# Finding the pressure that gives Si (P6_3/mmc) a chosen lattice parameter a

For Si (P6_3/mmc) we are looking for the pressure that gives a lattice parameter a of 3.7343 Å, with a tolerance of 0.0050 Å. The calculations use PET-MAD-S 1.6 in UPET. The list of possible settings is short: 0, 2, 4 and 8 GPa. Nothing outside that list can be run.

The first run is at 0 GPa, and it gives 3.8313 Å. Here the physics tells us where to go: pressure usually shortens the lattice parameters. Our value is too high, so we step to 4 GPa and get 3.7767 Å. A straight line through the last two runs reaches the target at about 7.1 GPa. The nearest setting we can use is 8 GPa, and it gives 3.7315 Å. This result is close enough to the target of 3.7343 Å, which ends the search.